## A target effective electron mass: choosing among crystals that contain aluminium

To find which of 13 crystals that contain aluminium has an effective electron mass of 0.18 mₑ, within 0.02 mₑ, we run LDA calculations in GPAW 26.7.0 on one candidate at a time. The structures used here come from an earlier relaxation with PBEsol, a different method.

Earlier calculations give the band gap of each candidate:

| candidate | structure | band gap (eV) |
|---|---|---|
| GaAlN2 | Pmc2_1 | 3.13 |
| AlGa2In3P6 | C2 | 1.10 |
| AlIn2P3 | I-4m2 | 1.16 |
| MgAl4CdO8 | F-43m | 3.56 |
| Al2S3 | R3 | 1.66 |
| AlCd2AgTe4 | I-42m | 0.73 |
| AlGaCu2O4 | P-3m1 | 1.41 |
| Al3GaAs2P2 | Pm | 1.20 |
| Ga3AlAs4 | P3m1 | 0.55 |
| Sc2AlGaSe6 | R3 | 0.74 |
| Al3Ga2InAs2P4 | Cm | 1.16 |
| AlGaCdS4 | I-4 | 2.31 |
| Al2GaInO6 | Cm | 2.58 |

Among crystals that contain aluminium, a larger band gap mostly goes with a larger effective electron mass, according to earlier results. This helps us choose.

The calculation for AlIn2P3, the first candidate, gives 0.10 mₑ.

That is too low, so the next crystal should have a larger band gap: Al2S3, with 1.66 eV. It gives 0.25 mₑ.

The last two results give a linear estimate of about 1.43 eV for the band gap. Of the remaining crystals, AlGaCu2O4, at 1.41 eV, is nearest, and it gives 0.54 mₑ.

The result for AlGaCu2O4 moved away from the target, against the rule of thumb, so band gap is not all that counts. We continue the search. To come down, we choose Al3GaAs2P2, whose band gap is smaller, at 1.20 eV. Its result is 0.17 mₑ.

That matches 0.18 mₑ closely enough, and we have found our crystal.